### Screening of crystals of three elements by density

Target: density of 5.6 g/cm³, within 0.2 g/cm³, among 11 crystals of three elements. Method MACE-MPA-0, program MACE, one candidate per run. Already available for all candidates is the mean atomic mass:

```
candidate        mean atomic mass (u)
In6As5N (P31m)                     90
Ga4As3N (R3m)                      65
MgHfO3 (I4/mcm)                    50
Pd6SiGe2 (P3)                      90
CaVO3 (Cmcm)                       28
GaIn2As3 (Cm)                      87
B2SbAs (P-4m2)                     55
Sc2AlN3 (P3m1)                     26
CrReO4 (Immm)                      50
InAuO (P4_222)                    109
CrBiO3 (R32)                       62
```

Previous results show that, for crystals of three elements, the mean atomic masses and densities mostly rise together: a higher mean atomic mass goes with a higher density. The choice was made accordingly. GaIn2As3 is calculated first: 5.2 g/cm³. To raise the value, In6As5N is calculated (mean atomic mass 90 u, higher): 5.6 g/cm³. This result meets the target of 5.6 g/cm³, so the crystal sought has been found, after two runs.